Searching among crystals of space group P-3m1 for a target elastic constant C13

To find which of 14 crystals of space group P-3m1 reaches an elastic constant C13 of 68.2 GPa within 6.0 GPa, the candidates are calculated one by one with PET-OMat-S in UPET 0.3.1.

Earlier calculations give the mean nearest-neighbour distance of each candidate, as listed below.

| candidate | mean nearest-neighbour distance (Å) |
|---|---|
| GePb2 | 2.7811 |
| Hf3Ti3Al2C4 | 2.3065 |
| SrAg2S2 | 2.7338 |
| Fe3Co2Ni | 2.4504 |
| Cu5AuSn6 | 2.6464 |
| Ta5AlC6 | 2.2197 |
| Ni3IrSi2 | 2.3763 |
| Cs4CuRhC4 | 2.2449 |
| GaAuS2 | 2.5874 |
| Zr2NbCN2 | 2.2833 |
| Zr2BC | 2.3924 |
| TiCrN2 | 2.0812 |
| Cr4W3MoN8 | 2.0897 |
| ZnFe2HgSb4 | 2.6347 |

As earlier results for crystals of space group P-3m1 show, those with a larger mean nearest-neighbour distance tend to have a lower elastic constant C13, which serves as a guide in choosing candidates.

A first calculation for Cr4W3MoN8 yields 213.6 GPa.

The result is too high, so the next candidate should have a larger mean nearest-neighbour distance: GaAuS2, at 2.5874 Å, which gives 62.6 GPa.

This crystal is therefore the one that was sought.